Finding the share of In replaced by Ga that gives InSb (zinc blende) a set lattice parameter a

At which share of In replaced by Ga does InSb (zinc blende) reach a lattice parameter a of 6.287 Å, within 0.020 Å? MACE-MPA-0+D3(BJ) calculations in MACE 0.3.16 answer this. Runs are possible only at 0, 25, 50, 75 and 100 %.

The run at 75 % comes out at 6.228 Å. Too low, but which way to go is not yet known. At 100 %: 6.125 Å. The last two runs, joined by a straight line, point to about 61 %. At 50 %, the closest available, the result is 6.325 Å. The search ends without a match. The results for 50 % and 75 % enclose 6.287 Å, yet both miss the tolerance, 50 % being closer with 6.325 Å. A straight line gives about 60 %.